Task: find the pressure at which Ba2ZrTiO6 (Fm-3m) has a volume per atom of 13.550 Å³ ± 0.030 Å³, using r2SCAN in VASP. Calculations are limited to the settings 0, 2.5, 5, 7.5 and 10 GPa.

The first run, at 10 GPa, gives 13.065 Å³. The value so far is too low. Since pressure lowers the volume per atom, the next setting is 7.5 GPa, which gives 13.222 Å³.

A linear estimate based on the last two runs gives about 2.3 GPa. The closest setting available is 2.5 GPa, with 13.568 Å³. That meets the target 13.550 Å³ within the tolerance. Search complete after three runs.